For MgO (wurtzite), I look for the pressure that brings the volume per atom to 10.68 Å³, with a tolerance of 0.04 Å³. Each run is a PET-OMAD-S calculation in UPET. I can only run the calculation at the following settings: 0, 1.5, 3, 4.5 and 6 GPa.

The first run, at 0 GPa, gives 11.90 Å³.

My result is too high at this point. Since pressure lowers the volume per atom, the next setting should be 3 GPa. It gives 10.88 Å³.

The last step went the right way but not far enough, so I go further, to 6 GPa. It gives 10.66 Å³.

With 10.66 Å³ at 6 GPa, the target of 10.68 Å³ is met after three runs.